Among 9 crystals that contain nickel, we look for one with a maximum atomic spin moment of 2.349 μB, within 0.080 μB. Each candidate is calculated in turn, using LDA in PySCF 2.15.1. Structural relaxation was carried out earlier with PBEsol and not repeated for these calculations.

The density of states near the Fermi level of each candidate is known from earlier calculations and is listed below.

```
candidate           DOS within 0.2 eV of the Fermi level (states/eV per atom)
Ni3Pt (Cu3Au type)                                                        1.6
Mn3NiN (Pm-3m)                                                            0.9
Fe3NiN (Pm-3m)                                                            1.0
FeNi (CsCl type)                                                          1.6
NiPd (P-3m1)                                                              2.0
FeNi (P4/mmm)                                                             0.6
MnCoNiPt (Pmmm)                                                           1.3
CoNi3 (Cu3Au type)                                                        1.5
FeNiPt (P3m1)                                                             0.8
```

For crystals that contain nickel, previous results suggest that the maximum atomic spin moment is mostly smaller where the density of states near the Fermi level is higher. The choice is guided by this.

The search begins with Ni3Pt, which gives 0.676 μB. Too low. The next candidate, FeNiPt, has a lower density of states near the Fermi level (0.8 states/eV per atom) and gives 2.881 μB. Fitting a straight line to the last two results gives a density of states near the Fermi level of about 1.0 states/eV per atom for the target. The best match left is Fe3NiN, with 1.0 states/eV per atom, and it gives 2.334 μB. Since the result lies within the tolerance, this is the crystal sought and no further candidates need checking.